The pressure at which the volume per atom of Hf3NbC4 (Pm-3m) attains 11.843 Å³, within 0.030 Å³, was located by means of PBE calculations in VASP 6.6.1. Runs are available at 0, 4, 8 and 16 GPa and at no other settings.

The search started at 0 GPa, where the value obtained was 12.178 Å³.

The next setting, 4 GPa, was selected on physical grounds: the value so far was too high, and pressure lowers the volume per atom. This run gave 11.995 Å³.

A straight line through the last two points reaches the target at about 7.3 GPa. The nearest available setting is 8 GPa, which gave 11.825 Å³.

The result is within the tolerance, and no further runs were needed. In total the search took three runs.